Which of 8 crystals that contain magnesium has an effective electron mass of 0.058 mₑ (tolerance 0.010 mₑ)? Candidates are evaluated sequentially with PBE in FLEUR. Structural relaxation was performed with PBEsol before the property calculations.

From earlier calculations, the candidates have the following minimum direct gaps:

```
candidate	minimum direct gap (eV)
MgSnAs2 (I-42d)	0.547
KMgF3 (cubic perovskite)	7.582
Mg2SeS (R-3m)	2.763
MgHgS2 (P-4m2)	1.179
MgSiO3 (R32)	5.375
Mg3Cd2O5 (I4/mmm)	2.188
CaMg2As2 (P-3m1)	1.673
Mg4H7F (Amm2)	4.787
```

Previous results for crystals that contain magnesium establish a tendency for the effective electron mass to be larger where the minimum direct gap is larger. The search makes use of this. The first candidate, MgHgS2, gives an effective electron mass of 0.157 mₑ. The next candidate, MgSnAs2, has a smaller minimum direct gap of 0.547 eV, chosen because the last result was too high. Its result is 0.056 mₑ. This is the crystal that was sought, and the search ends.